Target: a lattice parameter c of 5.845 Å for InAlN2 (Cm), within 0.004 Å. The setting to vary is the share of N replaced by O. All runs use SevenNet-0 in SevenNet. Only 0, 6.25, 12.5 and 25 % can be used. Other settings are not available for runs.

A first calculation at 6.25 % gives 5.853 Å.
The value is too high. With only one run, the right direction is unclear. The second run, at 0 %, gives 5.844 Å.
This is within the tolerance. The search ends.
Between the runs, interpolation places exactly 5.845 Å at roughly 0.69 %.